This search covers 13 crystals that contain silicon. It looks for a mean nearest-neighbour distance of 2.4835 Å, within 0.0300 Å. Each run is a PBE calculation in Quantum ESPRESSO for a single candidate. Known mean atomic masses of the candidates:

| candidate | mean atomic mass (u) |
|---|---|
| Zr2Si3GeN8 (C2/m) | 32.2 |
| Si2GeC (Pmn2_1) | 35.2 |
| Ti4SiGe (P-6m2) | 48.7 |
| Si3Ge (P2/m) | 39.2 |
| MoSiC2 (P6_3mc) | 37.0 |
| Mg2ZnSi3N6 (P31m) | 23.5 |
| ZrSi2Ge3 (P3m1) | 60.9 |
| Si4SnPbC4 (Imm2) | 48.6 |
| CoRuSi4 (R-3m) | 45.4 |
| SiGe (rock salt) | 50.4 |
| Si3Ge5Pb2 (R3m) | 86.2 |
| Zr2SiGeO8 (Cmm2) | 34.3 |
| CdSiN2 (P3m1) | 42.1 |

Earlier results for crystals that contain silicon show a trend. Those with a higher mean atomic mass mostly have a larger mean nearest-neighbour distance. This guides the choice of candidates.

Mg2ZnSi3N6 is calculated first. It gives 1.7925 Å. The result falls short. The search moves to a higher mean atomic mass. The candidate is ZrSi2Ge3, at 60.9 u. The result is 2.4652 Å. The tolerance is met. This crystal is the result of the search.